The question considered here is the biaxial strain in the (010) plane at which TiTaWMo (Cmm2) attains a volume per atom of 15.88 Å³, with a tolerance of 0.02 Å³. Calculations with PET-OMAD-S, carried out in UPET, are used to answer it. Calculations are available only at -1.6, -0.8, 0, +0.8 and +1.6 %.

The first run, at 0 %, gives 15.99 Å³. Because stretching a crystal usually gives it more volume, a value that is too high points to −1.6 % as the next setting. This run gives 15.78 Å³. A linear estimate from the last two runs places the target at about −0.84 %. The run is made at −0.8 %, the nearest available setting, and gives 15.89 Å³. With this result inside the tolerance, the search is complete after three runs.